The task is to find the pressure at which the lattice parameter c of In3Cu5O4 (Cm) reaches 10.2225 Å, within 0.0020 Å. This is answered by calculations with PBEsol in VASP 6.6.1. The settings for which runs can be made are limited to 0, 1.5, 3, 4.5 and 6 GPa. Values between or beyond these cannot be calculated.

The search begins at 4.5 GPa, where the result is 10.2149 Å. The result so far is too low, and since pressure usually shortens the lattice parameters, the setting 1.5 GPa is the appropriate next step. It gives 10.2292 Å. A straight line through the last two runs reaches the target at about 2.9 GPa. The nearest available setting is 3 GPa, which gives 10.2214 Å. This is within the tolerance, and the search ends here.